### A set electron affinity sought among films that contain oxygen

Task: find which of 14 films that contain oxygen had an electron affinity of 1.5 eV, within 0.2 eV. The electron affinity was calculated with LDA in VASP 6.6.1, one candidate at a time. Geometry: relaxed with PBEsol prior to the calculations recorded here.

The table below records the band gap of the candidates, taken from earlier calculations.

| candidate | crystal structure | film | band gap (eV) |
|---|---|---|---|
| AlGaO3(110) | C2/m | 11.6 Å | 1.933 |
| ThHfAg2P2O2(100) | – | 8 Å, Hf at the surface | 0.198 |
| ZrSeO(001) | P2_13 | 11.6 Å | 1.371 |
| GeSnO4(100) | Cmmm | 12.9 Å | 0.775 |
| Th5Si5Se4O16(110) | – | 13 Å, Se at the surface | 1.497 |
| Cu2O(111) | Pn-3m | 4.9 Å | 0.779 |
| SrO(110) | rock salt | 3.6 Å | 1.935 |
| Y2SO2(11-20) | P-3m1 | 7.5 Å | 2.453 |
| NaLaO2(11-20) | R-3m | 7.3 Å | 2.460 |
| LaTaO4(010) | C2/c | 17.1 Å | 3.681 |
| AlInO3(11-20) | R3c | 10.3 Å | 1.824 |
| Ca3Mo3S4O8(001) | – | 8 Å, S at the surface | 1.602 |
| IrWO4(100) | P-42_1m | 9.2 Å | 0.220 |
| Bi2SeO2(101) | I4/mmm | 11.1 Å | 1.270 |

For films that contain oxygen, earlier results showed band gap and electron affinity moving in opposite directions: where the band gap was larger, the electron affinity was mostly smaller. The candidates were chosen accordingly. First candidate: Y2SO2(11-20). Its electron affinity came out as 2.4 eV. Too high, so a crystal with a larger band gap was taken next: NaLaO2(11-20) (band gap 2.460 eV). It gave 1.6 eV. That matched the target of 1.5 eV within the tolerance, and the search among crystals stopped here.